# Tuning the Fermi velocity of CoMo2 (fluorite) by pressure

The aim was to find the pressure that brings the Fermi velocity of CoMo2 (fluorite) to 3.31 ×10⁵ m/s, within 0.01 ×10⁵ m/s. I calculated it with PBEsol in Quantum ESPRESSO 7.5. I had relaxed the crystal structures with PBE before these calculations. I can only run the calculation at the following settings: 0, 2.5, 5 and 10 GPa.

I started at 0 GPa, which gives 3.21 ×10⁵ m/s. The first run was at an extreme setting and gave a value that was too low. Only settings on one side of it remain, so I continued with 2.5 GPa, which gives 3.26 ×10⁵ m/s.

The linear estimate from the last two runs is about 5.0 GPa. I used 5 GPa, the nearest setting available, and it gives 3.31 ×10⁵ m/s. This is within the tolerance, so I ended the search here.